The question is at which pressure the volume per atom of V2O5 (I4/mmm) comes to 14.4 Å³, within 0.1 Å³. It is settled by PBEsol calculations run in Quantum ESPRESSO. Calculations are available at 0, 4, 8, 12 and 16 GPa and at no other settings.

Starting at 4 GPa: 14.8 Å³.

Pressure lowers the volume per atom. With the current value too high, that points to 8 GPa, which gives 14.4 Å³.

Target reached within the tolerance after two runs, so no further runs are needed.